**Searching crystals of space group Cmmm for a target Drude plasma energy**

The goal is a Drude plasma energy of 7.52 eV, within 0.20 eV, among 12 crystals of space group Cmmm. Each candidate is calculated in turn, using PBEsol in the unnamed plane-wave code. The table below lists the Fermi velocity for each candidate, as known from earlier calculations.

```
candidate  mean Fermi velocity (×10⁵ m/s)
TaW                                 6.618
PdPt3                               3.304
Nb3Pd                               4.627
TiNbMo2                             3.953
TaW3                                7.498
ZnAu3                               9.554
ZrHf2N                              3.926
NiCu3                               4.573
Hf2NbN                              3.560
TaNb                                5.442
CuAu3                              10.726
Cu3Rh                               3.875
```

The choice is guided by earlier results for crystals of space group Cmmm: where the Fermi velocity is higher, the Drude plasma energy is mostly higher as well. A first run on Hf2NbN yields 3.81 eV. The value lies below the target. Next is CuAu3, whose Fermi velocity of 10.726 ×10⁵ m/s is higher, and it gives 8.27 eV. A linear estimate based on the last two results gives a Fermi velocity of about 9.521 ×10⁵ m/s. Of the remaining crystals, ZnAu3 is closest at 9.554 ×10⁵ m/s, and its result is 7.47 eV. With this result, the crystal that was looked for is found after three runs.